At which biaxial strain in the (0001) plane does the mean nearest-neighbour distance of Si3Ge3N8 (P31c) come to 1.783 Å, to within 0.001 Å? Calculations with r2SCAN in VASP are used to find out. Runs are limited to 0, +1, +2 and +3 %.

At 0 %, the calculated value is 1.760 Å. The current result is too low. Since stretching a crystal usually moves its atoms apart, the next run uses +1 %, on the side this indicates. It gives 1.768 Å. A straight line through the last two points meets the target at about +2.9 %, so the next run is at +3 %, the nearest available setting. It gives 1.782 Å. The result is within the tolerance, so no further runs are needed. Total: three runs.